The task is to find the strain along [0001] under uniaxial stress at which the volume per atom of Ni2P (P-62m) reaches 11.123 Å³, within 0.006 Å³. This is answered by calculations with PBE in VASP 6.6.1. Calculations can be carried out only at the following settings: -3.6, -2.4, -1.2 and 0 %.

At 0 %, the first calculation yields 11.196 Å³. With the value too high, the choice of the next setting follows from physics: stretching a crystal usually gives it more volume. The run at -2.4 % gives 11.120 Å³. The result agrees with the target of 11.123 Å³ within the tolerance, so the search is complete after two runs.